Runs with PBEsol in the unnamed code are used to find the share of Se replaced by S that brings the volume per atom of Pb2TeSe (R-3m) to 30.015 Å³, within 0.080 Å³. The choice is limited to 0, 25, 50, 75 and 100 %, since runs are possible only there.

At 75 %, the first run gives 29.671 Å³. This is too low, and one run does not show which way to go, so a second run follows at 25 %. It gives 30.419 Å³. A straight line through the last two runs reaches the target at about 52 %. The nearest available setting, 50 %, gives 30.050 Å³. That is close enough to 30.015 Å³. The search needed three runs in all.